Using GPAW with r2SCAN+D3(BJ), several runs were made to find the pressure at which HCl (I4mm) has a minimum direct gap of 5.95 eV, allowing a difference of 0.01 eV. It should be kept in mind that runs are possible only at 0, 1, 2, 3 and 4 GPa.

Starting at 0 GPa, the calculated value is 5.91 eV.

Since the first result was too low and it came from the setting at the very end of the range, the search had to move in the only direction left. This led to 2 GPa, which gave 5.95 eV.

This meets the target of 5.95 eV within the tolerance, and the search ends.